Finding the biaxial strain in the (001) plane that gives ZnCu2GeSe4 (I-42m) a chosen density

We want the density of ZnCu2GeSe4 (I-42m) at 5.56 g/cm³, within 0.01 g/cm³. Calculations with PBE+D3(BJ) in CP2K 2026.2 tell us which biaxial strain in the (001) plane achieves this. We restrict the search to -1.5, 0, +1.5 and +3 %, since these are the only settings at which a run is possible.

We start with 0 % and obtain 5.50 g/cm³.

So far the result is too low. We know that stretching a crystal usually lowers its density. This points us to -1.5 %, and the run there gives 5.56 g/cm³.

With this value inside the tolerance, the search is complete after two runs.